**The volume per atom of crystals that contain titanium: a targeted search**

The question addressed here is which of 13 crystals that contain titanium has a volume per atom of 17.16 Å³, within 0.20 Å³. The volume per atom is calculated with r2SCAN in VASP, one candidate at a time. The following table gives the mean atomic mass of every candidate, which is known in advance.

```
candidate         structure  mean atomic mass (u)
Hf2TiC3              I4/mmm                 73.48
Ba3Ti2O7               Fmm2                 51.64
Sr2LaTiO6             Fm-3m                 45.80
Hf2TiVO8               Imm2                 48.65
TiGeN2O                  Cm                 32.90
TiIrAs         half-Heusler                105.00
Ti5Si3Ge2              P2/m                 46.88
Hf2TiSnPb4O12          I4mm                 77.22
Ti2TaMoSi4             Pmm2                 60.62
TiNbN2                 P2/m                 42.20
ZrTiC2               P4/mmm                 40.78
TiNbAlC               P-3m1                 44.94
TiTa4Mo                C2/m                144.60
```

The choice is guided by earlier results for crystals that contain titanium, in which those with a higher mean atomic mass mostly also have a larger volume per atom.

Starting with TiGeN2O, the calculation gives a volume per atom of 14.20 Å³. The result lies below the target. Moving to a higher mean atomic mass, the next candidate is Hf2TiSnPb4O12, at 77.22 u, and it gives 13.69 Å³. For Hf2TiSnPb4O12, the result deviates further from the target, which the rule of thumb does not predict. Factors other than the mean atomic mass evidently contribute, and the search continues. With the value too low, TiTa4Mo is chosen next for its higher mean atomic mass of 144.60 u. Its result is 17.47 Å³. Since the value is too high, a candidate with a lower mean atomic mass follows, namely TiIrAs with 105.00 u. The calculation gives 17.16 Å³. This identifies the crystal sought, after four runs.